Picking a crystal by its minimum direct gap from crystals of space group P3m1 that contain iodine

We search 11 crystals of space group P3m1 that contain iodine for one with a minimum direct gap of 1.5 eV, allowing 0.1 eV either way. Each candidate is calculated on its own, with PBEsol in VASP.

Each candidate's formation energy is known from earlier calculations, as shown in this table:

| candidate | formation energy (eV/atom) |
|---|---|
| Ca2AsI | -1.44 |
| Li2ICl | -1.58 |
| AgAuI2 | -0.19 |
| Zn2PI | -0.32 |
| MgZnAsI | -0.41 |
| MgZnPI | -0.45 |
| Ca2PI | -1.44 |
| Ba2SbI | -1.39 |
| Li3Ag3I5Br | -0.85 |
| Pb2SbI | -0.25 |
| LuCuIN | -0.92 |

Earlier results tell us something useful about crystals of space group P3m1 that contain iodine: when the formation energy is higher, the minimum direct gap is mostly smaller. This guides which candidate we pick.

First we calculate MgZnPI and get a minimum direct gap of 0.8 eV.

We are below the target, which points to a lower formation energy. The next candidate is Li3Ag3I5Br, with a formation energy of -0.85 eV/atom, and it gives 1.5 eV.

This crystal meets the target of 1.5 eV, so no more candidates need to be checked. In total the search took two runs.